## Search over share of Sb replaced by As for a chosen lattice parameter c of ZrTiAl2Sb2 (F222)

The aim was to find the share of Sb replaced by As at which the lattice parameter c of ZrTiAl2Sb2 (F222) reached 9.6228 Å, within 0.0050 Å. Calculations with SevenNet-l3i5 in SevenNet 0.13.0 were used. Runs were possible only at 0, 8.33, 12.5 and 25 %.

The first run, at 12.5 %, gave 9.6019 Å. Since the result was too low and the direction was not yet known, a run at 0 % was added. It returned 9.6489 Å. From a straight line through the last two points, the target lay at about 6.9 %. A run at the nearest available setting, 8.33 %, returned 9.6194 Å. This was within the tolerance, and the search for 9.6228 Å ended after three runs.